This page records a search for the share of Al replaced by Ga that brings the bulk modulus of Al2O3 (R-3c) to 237 GPa (tolerance 1 GPa), using PBEsol as implemented in VASP 6.6.1. The setting may take the values 0, 25, 50, 75 and 100 % and no others.

At 100 %, the initial calculation yields 219 GPa.
The value from the first run, taken at an end of the range, was too low. Since the search cannot go further in that direction, it proceeds to 75 %, where the value is 224 GPa.
A linear estimate from the last two results places the target near 10 %, so the next run is made at 0 %, yielding 244 GPa.
Fitting a straight line to the two most recent points suggests about 26 %. The closest setting that can be used is 25 %, where the result is 237 GPa.
The result is within the tolerance, so no further runs are needed. The search required four runs in total.